Matching a target minimum direct gap within crystals that contain aluminium

We search 12 crystals that contain aluminium for a minimum direct gap of 2.718 eV, within 0.100 eV, with one PBEsol+D3(BJ) calculation in GPAW per candidate. All crystal structures were relaxed beforehand with PBEsol.

Known values of mean atomic mass for the candidates are given below.

| candidate | mean atomic mass (u) |
|---|---|
| Al3InAs3P (Cm) | 56 |
| AlHgBiTe4 (I-4) | 135 |
| Al2GaInO6 (Cm) | 33 |
| Al3InAs4 (Cm) | 62 |
| AlGa2N3 (P3m1) | 35 |
| AlBiO4 (I-4) | 50 |
| AlInHgTe4 (I-4) | 122 |
| AlGa3O6 (Cm) | 33 |
| Al2AsPO8 (I-4) | 24 |
| Al3Ga2InP6 (Cm) | 43 |
| Al2InP3 (P3m1) | 44 |
| LiAlO2 (P4_12_12) | 16 |

The choice uses the trend found earlier for crystals that contain aluminium: a higher mean atomic mass mostly comes with a smaller minimum direct gap.

The first candidate, Al2AsPO8, gives 4.721 eV. Since the result is too high, we turn to a higher mean atomic mass and take Al3InAs4 (62 u). It gives 1.164 eV. From the last two results, a straight line suggests a mean atomic mass of about 45 u. Al2InP3, with 44 u, is nearest among the rest and gives 1.842 eV. Too low. The next candidate has a lower mean atomic mass: Al2GaInO6, at 33 u, gives 2.799 eV. It is thus the crystal sought, identified after four runs.